Selecting from crystals that contain calcium by bulk modulus

For 10 crystals that contain calcium, PBEsol calculations in VASP determine the bulk modulus one crystal at a time until one matches 56.92 GPa within 3.00 GPa.

From earlier calculations, the volume per atom of every candidate is known:

| candidate | volume per atom (Å³) |
|---|---|
| SrCaW2O8 (I-4) | 13.68 |
| Ca6SiSnO2 (Fm-3m) | 21.08 |
| CaZnO2 (C2/m) | 11.74 |
| CaMgSe2 (P4/mmm) | 23.02 |
| CaMgC2O6 (R-3) | 10.62 |
| CaZn3O4 (Amm2) | 13.61 |
| Sr2CaPbO (P4/mmm) | 25.38 |
| CaSO4 (F-43m) | 25.21 |
| CaRh2Si2 (I4/mmm) | 16.35 |
| Na3CaLaSe4 (P-43m) | 32.09 |

Among crystals that contain calcium, a larger volume per atom mostly goes with a lower bulk modulus, according to earlier results. The search uses this to pick candidates.

1. First, we calculate CaRh2Si2 and obtain 134.48 GPa.
2. That is too high, so the next candidate has a larger volume per atom: Sr2CaPbO, at 25.38 Å³. It gives 49.54 GPa.
3. A linear estimate from the last two results places the target near a volume per atom of 24.60 Å³. The closest remaining candidate is CaSO4, at 25.21 Å³, which yields 47.87 GPa.
4. Against the rule of thumb, CaSO4 lands further from the target. The volume per atom alone does not decide the outcome. Since the value is too low, we move to a smaller volume per atom and calculate CaMgSe2 (23.02 Å³), which yields 57.07 GPa.

This crystal meets the target, and the search ends.